The aim here is to find at which strain along [001] under uniaxial stress the band gap of GeO2 (rutile) comes to 1.537 eV, within 0.020 eV. I answer this with PBE calculations in FLEUR MaX-R8.1. For the geometries, I used structures relaxed beforehand with a different method, PBEsol. Calculations can be carried out only at the following settings: -1.5, -0.75, 0, +0.75 and +1.5 %.

I started the search at 0 %, which gave 1.627 eV. The result is too high, but one point cannot show the direction of change, so I added a run at −0.75 %. This gave 1.708 eV. A straight line through the last two runs reaches the target at about +0.83 %. The nearest available setting is +0.75 %, which gave 1.547 eV. With this value inside the tolerance, I stopped the search after three runs in total.